We have 14 crystals of space group Cm that contain nitrogen and want the one whose density is 5.925 g/cm³, within 0.200 g/cm³. Each candidate gets its own MACE-MPA-0 calculation in MACE 0.3.16, one after another. For every candidate the mean atomic mass is already known, and here it is:

| candidate | mean atomic mass (u) |
|---|---|
| Nb3VN5 | 44 |
| Al5GaP3N3 | 28 |
| AlGaIn4N6 | 53 |
| Al6PN5 | 22 |
| YSc3B2N6 | 27 |
| Ga3InN4 | 48 |
| Zr3Hf3N4O6 | 60 |
| Sc3Ga2InN6 | 39 |
| Al5InN6 | 28 |
| TaWCN | 98 |
| ScAlN2 | 25 |
| YScIn2N4 | 52 |
| AlGa2In3N6 | 50 |
| AlIn2B3N6 | 31 |

Among earlier results for crystals of space group Cm that contain nitrogen, those with a higher mean atomic mass mostly have a higher density, so that is what guides the choice here. The first candidate is AlGaIn4N6, with a density of 6.216 g/cm³. We're above the target, so we pick YScIn2N4, whose mean atomic mass of 52 u is lower. That gives 6.666 g/cm³. The rule of thumb let us down with YScIn2N4, whose result moved away from the target. The mean atomic mass is only part of the picture, and we continue. We're above the target, so we pick Ga3InN4, whose mean atomic mass of 48 u is lower. That gives 6.243 g/cm³. The result is too high, so a crystal with a lower mean atomic mass comes next: Nb3VN5, with a mean atomic mass of 44 u. It gives 6.736 g/cm³. The result for Nb3VN5 moved away from the target, against the rule of thumb, so the mean atomic mass isn't the whole story. Still, the search goes on. We're above the target, so we pick Sc3Ga2InN6, whose mean atomic mass of 39 u is lower. That gives 5.911 g/cm³. This is the one we wanted, and the search ends after five runs.